The question here is which biaxial strain in the (010) plane brings the band gap of GeSnTeSe (Pmn2_1) to 0.411 eV, with a tolerance of 0.030 eV. The runs were done with rev-vdW-DF2 in VASP. Keep in mind that runs can be done only at -3, 0, +1.5 and +3 %.

The search begins with a run at 0 %, which gives 0.201 eV. We are below the target and cannot yet tell which way to move, so we run at -3 %. The result is 0.000 eV. A straight line through the two latest results hits the target at about +3.1 %. The closest setting is +3 %, with a result of 0.576 eV. A linear estimate from the last two runs puts the target near +1.3 %. We run at +1.5 %, the closest setting available, and get 0.423 eV. That is close enough to the target of 0.411 eV, and the search stops.